The minimum direct gap of crystals of four elements: a screening

We search 14 crystals of four elements for one whose minimum direct gap equals 2.06 eV within 0.06 eV. Each candidate in turn gets a calculation with B3LYP in PySCF. The crystal structures come from an earlier relaxation with PBEsol.

We start from the mean atomic mass of each candidate, which the table gives:

```
candidate   structure  mean atomic mass (u)
ScAl2GaN4        P4mm                 28.08
Al4Sb2AsP        Pmm2                 57.17
K3BaSe2I       P4/mmm                 77.07
ZnCu2GeS4       I-42m                 49.17
AlGaIn2As4      P-42m                 78.25
GeSnTeS           R3m                 87.75
Zn2HgTe2Se       P3m1                110.92
ScAl2InN4        P4mm                 33.72
K3BaSe2Br      P4/mmm                 70.35
Ga3SbAsP         P3m1                 72.80
CdHgSeS          P3m1                106.01
BaAlGeH          P3m1                 59.49
ZnHgTeSe         P3m1                118.14
Al3SbAsP         P3m1                 51.43
```

To choose among the candidates, the search uses what earlier results show for crystals of four elements, namely that a higher mean atomic mass mostly comes with a smaller minimum direct gap.

1. We begin with ZnHgTeSe and obtain 0.82 eV.
2. Since the value is too low, we choose BaAlGeH, with a lower mean atomic mass of 59.49 u. The calculation gives 2.27 eV.
3. The last two points, on a straight line, place the target near a mean atomic mass of 67.98 u. We choose K3BaSe2Br, whose mean atomic mass of 70.35 u comes closest, and obtain 2.06 eV.

With this result, the search has found the crystal it needs.